Using VASP with PBE+U, we calculate the formation energy of 14 crystals of space group Pnma one at a time, until one reaches -0.88 eV/atom within 0.10 eV/atom. For each candidate, the volume per atom from earlier calculations is as follows.

```
candidate  volume per atom (Å³)
EuTm2O4                    14.3
Gd3RhSiGe                  23.7
SrEuAu2                    29.6
TbCrO3                     11.4
LiGdSiO4                   12.7
GdMgCu5                    15.8
SrYNiO4                    12.8
SrCoSiO4                   13.7
GdIn4AgAu                  23.7
GdAgSiO4                   14.4
GdMnCu4Pb                  16.9
RbCrAgO3                   15.9
NbVO5                      17.3
CaEuHg                     34.4
```

Guiding the search is a trend seen earlier in crystals of space group Pnma, whose members with a larger volume per atom mostly show a higher formation energy.

We start with SrYNiO4, which gives -2.68 eV/atom. With the result too low, we turn to Gd3RhSiGe, which has a larger volume per atom (23.7 Å³). Result: -0.82 eV/atom. With this result, the crystal that was looked for is found after two runs.